Finding the pressure at which K2GaBO4 (F-43m) has a given density

We want the density of K2GaBO4 (F-43m) to be 3.57 g/cm³, within 0.01 g/cm³. The question is which pressure gives this. Calculations with PBEsol in CP2K 2026.2 answer it. The allowed settings are 0, 2.5, 5 and 7.5 GPa. We cannot run a calculation at any other setting.

We start at 0 GPa. The result is 3.37 g/cm³. We have a value that is too low. It is known that pressure raises the density. This points to 5 GPa as the next setting. That run gives 3.51 g/cm³. By a linear estimate, the target is reached at about 7.1 GPa. We take 7.5 GPa, the nearest setting. The run gives 3.57 g/cm³. The target of 3.57 g/cm³ is reached within the tolerance. The search ends after three runs.

For reference, the runs are listed below in the order in which they were made.

```
pressure (GPa)  density (g/cm³)
0                          3.37
5                          3.51
7.5                        3.57
```